Search among point defects in crystals that contain rubidium for a target substitution energy

Among 8 point defects in crystals that contain rubidium, the one with a substitution energy of -2.4 eV, within 0.1 eV, is sought. The substitution energy is calculated with PET-MAD-S 1.6 in UPET for one candidate at a time.

The change in volume per atom of each candidate, known from earlier calculations, is listed below.

| candidate | crystal structure | defect | change in volume (%) |
|---|---|---|---|
| CsRbPtI6 | F-43m | Ba-doped, cell of 36 atoms | -1.139 |
| Rb2SbCl6 | Fm-3m | Br-doped, cell of 36 atoms | 2.741 |
| Rb4Au7Sn2 | R-3m | K-doped, cell of 26 atoms | -0.259 |
| RbCu4S3 | P4/mmm | K-doped, cell of 32 atoms | -0.801 |
| Rb2KAu3Sb2 | R-3m | Ba-doped, cell of 32 atoms | -0.921 |
| Rb2TeBr6 | Fm-3m | K-doped, cell of 36 atoms | -0.412 |
| Rb2SnBr6 | Fm-3m | Ba-doped, cell of 36 atoms | -0.628 |
| RbGaSbH | P3m1 | Bi-doped, cell of 36 atoms | 0.546 |

Among point defects in crystals that contain rubidium, earlier results show that the substitution energy is mostly higher where the change in volume per atom is larger. The candidates are chosen with this in mind.

The calculation of Br-doped Rb2SbCl6 is carried out first and gives 0.1 eV. The last result exceeds the target. A candidate with a smaller change in volume per atom is therefore calculated: K-doped Rb4Au7Sn2 (-0.259 %), which yields 0.1 eV. A smaller change in volume per atom is sought in the next candidate because the last result lies above the target. This leads to Ba-doped CsRbPtI6, with -1.139 %, which gives -2.4 eV. With this result inside the tolerance, the crystal is identified as the one sought, after three runs.